A search of crystals of space group P1 for a given band gap

The task is to find a crystal with a band gap of 0.419 eV, within 0.100 eV, among 13 crystals of space group P1. The band gap of each candidate is computed separately with r2SCAN in the unnamed code. The crystal structures were relaxed beforehand with PBEsol.

The table lists the known mean atomic mass of every candidate.

| candidate | mean atomic mass (u) |
|---|---|
| Al3Ga2InAs2P4 | 50.7 |
| Ge2SeS3 | 53.4 |
| Ta3NbO10 | 56.8 |
| Al3Ga2InAs4P2 | 58.1 |
| In4B2As3P3 | 66.5 |
| Ni4BiAs3P4 | 66.0 |
| Al2GaInS5O | 41.5 |
| ZrHf2Si3N8 | 46.0 |
| Ge6Se7S5 | 63.8 |
| MgZn3Si4N8 | 27.8 |
| Zn10TeSe3S6 | 60.5 |
| Zn10Te3SeS6 | 65.4 |
| Zn5TeSeS3 | 63.0 |

The choice is guided by a trend seen in earlier results for crystals of space group P1: a higher mean atomic mass mostly comes with a smaller band gap.

The first candidate is Al2GaInS5O. Its band gap comes out as 1.944 eV.

The result exceeds the target. We therefore choose Al3Ga2InAs4P2, whose mean atomic mass is higher (58.1 u), and obtain 1.661 eV.

This result is too high. A crystal with a higher mean atomic mass is tried next. That is In4B2As3P3, with a mean atomic mass of 66.5 u. It gives 0.444 eV.

The condition is satisfied, and the search is complete after three runs.